Target: a minimum direct gap of 1.349 eV for Ba2NbInO6 (P4/mmm), within 0.006 eV. The setting varied is biaxial strain in the (001) plane, and the minimum direct gap is calculated with revPBE using SIESTA 5.4.2. Relaxation of the crystal structures had been carried out with PBEsol beforehand. Runs are available only at 0, +1, +2 and +3 %.

Run 1 was made at 0 % and gave 1.426 eV. Too high at the extreme setting means every candidate left lies on one side of it. The next run uses +1 % and returns 1.390 eV. From the last two points, a linear estimate places the target at about +2.1 %. The run at +2 %, the closest setting, returns 1.352 eV. Since this is within tolerance, the search ends after three runs.